Among 10 crystals that contain germanium, a crystal with a band gap of 1.6 eV, within 0.2 eV, is sought. Calculations with HSE06 in the unnamed code are carried out for one candidate after another. Prior to these calculations, all structures were relaxed with PBEsol. The mean atomic mass of each candidate is already known and is listed below.

| candidate | structure | mean atomic mass (u) |
|---|---|---|
| Ru4SiGe3 | R3 | 81.28 |
| Si6Ge7Sn | C2 | 56.83 |
| Si2GeO6 | C2 | 24.98 |
| Zn2GeO3 | Imm2 | 41.90 |
| LaAu2Ge2 | I4/mmm | 135.62 |
| Ge4PbC5 | R3m | 55.78 |
| TiGeO3 | P4mm | 33.70 |
| Si3Ge4Sn | P-43m | 61.69 |
| HfTi2GeO8 | Pm | 39.57 |
| GeO2 | P6_222 | 34.88 |

A trend known from earlier results for crystals that contain germanium was used: a higher mean atomic mass mostly goes with a smaller band gap.

The search begins with LaAu2Ge2, which gives 0.0 eV. With the result too low, Ru4SiGe3 is taken next, as its mean atomic mass of 81.28 u is lower. It gives 0.6 eV. The last value lies below the target. Moving to a lower mean atomic mass, Si3Ge4Sn (61.69 u) is calculated, and 0.8 eV is obtained. Since the value is too low, a candidate with a lower mean atomic mass is chosen. Ge4PbC5 (55.78 u) gives 1.4 eV. The target of 1.6 eV is matched within the tolerance by this crystal, and the search was closed after four runs.